### Identifying a crystal with a prescribed density among crystals of space group R-3m

To find a crystal among 14 crystals of space group R-3m whose density equals 5.76 g/cm³ within 0.30 g/cm³, we calculated the density candidate by candidate using PBEsol in VASP 6.6.1.

The mean atomic mass of each candidate is already known and is listed in the following table.

| candidate | mean atomic mass (u) |
|---|---|
| HfTiC2 | 63 |
| SnPb4Se3S2 | 125 |
| Sc4Al3N7 | 26 |
| ZnCN2 | 26 |
| Mg4SiGe | 33 |
| Rh | 103 |
| ScAlN2 | 25 |
| Mg4Zn3O7 | 29 |
| BaSnF6 | 46 |
| Sc5Al3N8 | 26 |
| B6O | 12 |
| CdSnS2 | 74 |
| NbBiO2 | 83 |
| GdGa | 113 |

Earlier results for crystals of space group R-3m show that those with a higher mean atomic mass mostly also have a higher density, and this trend guided the choice among the candidates. The initial calculation, for Mg4Zn3O7, gives 5.05 g/cm³. The value falls short of the target, and we therefore selected Mg4SiGe, whose mean atomic mass of 33 u is higher. Its calculation gives 2.58 g/cm³. The value for Mg4SiGe departs further from the target, against the expected trend, so the mean atomic mass evidently does not determine the outcome on its own. We nevertheless continued the search. As the value lies below the target, the search continued with CdSnS2, which has a higher mean atomic mass of 74 u and gives 5.62 g/cm³. This crystal is therefore the one sought, and the search ended after three runs.